For GaIn3P4 (R3m), the strain along [0001] under uniaxial stress is varied until the minimum direct gap lies within 0.01 eV of 0.28 eV. The minimum direct gap at each setting is calculated with PBE in VASP 6.6.1. Runs are available only at -1, 0, +1 and +2 %.

We begin at +1 % and obtain 0.34 eV.

The value exceeds the target. With a single point the direction is unknown, so the next run is at 0 %, giving 0.38 eV.

From the last two runs, a straight line places the target at roughly +2.5 %, so the nearest available setting, +2 %, is run next and gives 0.28 eV.

The search is complete after three runs, since this value is within the tolerance.